What shear strain between [100] and [010] brings the minimum direct gap of Ba2HfTiO6 (Pmm2) to 2.60 eV? We accept anything within 0.01 eV and find it with PBE calculations in the unnamed code. Keep in mind that runs are possible only at 0, +1.8, +3.6 and +5.4 %, and at no other setting.

Starting at 0 %, we get 2.77 eV. Since the first run sat at one end of the range and its value was already too high, there is only one direction left to go. So we move to +3.6 %, which gives 2.68 eV. The linear estimate from the last two runs is about +6.8 %. We take +5.4 %, the nearest setting we have, which gives 2.60 eV. That is within the tolerance, and the search stops after three runs.

Here are all the runs described above, in the order they were made.

```
strain (%)  minimum direct gap (eV)
0                              2.77
3.6                            2.68
5.4                            2.60
```